At what strain along [001] under uniaxial stress does the minimum direct gap of GaAlN2 (P4/mmm) come to 1.874 eV? A result within 0.009 eV is accepted, and each run is made with optB88-vdW in CP2K 2026.2. The settings at which a calculation may be performed are restricted to -3, -2, -1 and 0 %.

A first run is made at −1 %, and a value of 1.819 eV is obtained.

This is too low, and from a single run the direction of the next step cannot be known. A second run is therefore made at −3 %, giving 1.687 eV.

If the last two points are joined by a straight line, the target is met at roughly −0.2 %. At 0 %, the nearest setting that can be used, the result is 1.869 eV.

Since this lies within the tolerance, no further run is needed.